### Refractive index of crystals that contain titanium: search for a target value

To identify a crystal with a refractive index of 1.999 (tolerance 0.030) among 12 crystals that contain titanium, candidates were calculated sequentially with PBEsol in VASP 6.6.1.

Values of minimum direct gap for each candidate, from earlier calculations, are listed below.

| candidate | structure | minimum direct gap (eV) |
|---|---|---|
| TiSi3O8 | Cmmm | 1.7 |
| TiSi2O6 | C2 | 4.3 |
| MgTiN2 | I-42d | 2.7 |
| Ca2ZrTiO6 | Fm-3m | 2.4 |
| BaSrTi2O6 | Imm2 | 2.0 |
| HfTi3O8 | Cmmm | 2.1 |
| TiGe3O8 | P2/m | 1.3 |
| Mg2ZrTiO6 | P4mm | 3.1 |
| Li4Ti2SiGeO10 | P-4m2 | 3.8 |
| Ti2GePbO6 | P4mm | 2.5 |
| TiCoP | half-Heusler | 2.2 |
| TiC2O6 | C222 | 2.9 |

In earlier results for crystals that contain titanium, minimum direct gap and refractive index mostly change in opposite directions. Candidates are chosen accordingly. First run: HfTi3O8, with a refractive index of 2.651. Too high. Moving to a larger minimum direct gap, the next run is TiC2O6 (minimum direct gap 2.9 eV), with a result of 1.979. This meets the target of 1.999, so the search ends with this crystal after two runs.